The density of states near the Fermi level of films with (001) faces that contain carbon and the choice of a crystal

Which of 10 films with (001) faces that contain carbon reaches a density of states near the Fermi level of 0.12 states/eV per atom, within 0.01 states/eV per atom? Each candidate is calculated in turn with PBE in Quantum ESPRESSO 7.5.

Earlier calculations supply the mean nearest-neighbour distance of the candidates, which the table below collects.

| candidate | crystal structure | film | mean nearest-neighbour distance (Å) |
|---|---|---|---|
| HfC(001) | rock salt | 20.9 Å | 2.29 |
| Ta2VC3(001) | Immm | 4.7 Å | 2.14 |
| Zr2TiC3(001) | Immm | 14.6 Å | 2.23 |
| Hf2TaC3(001) | I4/mmm | 20.6 Å | 2.24 |
| Zr3Nb2C5(001) | – | 12 Å, Nb at the surface | 2.20 |
| SiC(001) | rock salt | 12.2 Å | 2.02 |
| Zr2Ta3C5(001) | – | 11 Å, Zr at the surface | 2.23 |
| ZrHf2C3(001) | Immm | 19.8 Å | 2.29 |
| Ta2NbC3(001) | – | 13 Å, Nb at the surface | 2.19 |
| NbC(001) | rock salt | 9.0 Å | 2.14 |

In films with (001) faces that contain carbon, as earlier results show, the density of states near the Fermi level mostly falls as the mean nearest-neighbour distance rises, being lower where the mean nearest-neighbour distance is larger, and the choice follows this.

First, Ta2NbC3(001) is calculated, giving 0.30 states/eV per atom.

Too high. Moving to a larger mean nearest-neighbour distance, the next candidate is HfC(001) (2.29 Å), which gives 0.11 states/eV per atom.

With this value inside the tolerance, the search is complete after two runs.